# A target mean nearest-neighbour distance among crystals of space group R3m

Among 16 crystals of space group R3m, which one has a mean nearest-neighbour distance of 2.7978 Å? The tolerance is 0.0400 Å. Candidates are calculated one after another with rVV10 in the unnamed plane-wave code.

Each candidate's mean atomic mass is already known. The table below shows these values.

| candidate | mean atomic mass (u) |
|---|---|
| SnGeSiC | 57.9 |
| InSbSe3 | 94.7 |
| WS2 | 82.7 |
| TiO2 | 26.6 |
| NbSe2 | 83.6 |
| Ge4SnTe4Se | 99.9 |
| Sc2GeSe4 | 68.3 |
| HgSnTeSe | 131.5 |
| NbTeS | 84.2 |
| TiHgSnTe4 | 125.4 |
| GePbSe2 | 109.4 |
| TaSnPbC | 129.7 |
| ScGaGeS4 | 45.1 |
| NbTe2 | 116.0 |
| CrO2 | 28.0 |
| SnSb2Te2Se2 | 110.8 |

The choice of candidates follows a trend seen in earlier results for crystals of space group R3m. In these, a higher mean atomic mass usually comes with a larger mean nearest-neighbour distance. The search begins with SnGeSiC, which gives a mean nearest-neighbour distance of 2.1729 Å. The value is below the target. The next candidate needs a higher mean atomic mass. NbTe2 has 116.0 u and gives 2.8393 Å. A straight line through the last two results puts the target at a mean atomic mass of about 112.4 u. Of the crystals left, SnSb2Te2Se2 comes nearest with 110.8 u, and it gives 2.9833 Å. For SnSb2Te2Se2, the result went the wrong way. The mean atomic mass alone does not determine the outcome. To bring the value down, we move to a lower mean atomic mass and take InSbSe3, at 94.7 u. The calculation gives 2.8198 Å. This matches the target of 2.7978 Å within the tolerance. It is the crystal that was sought.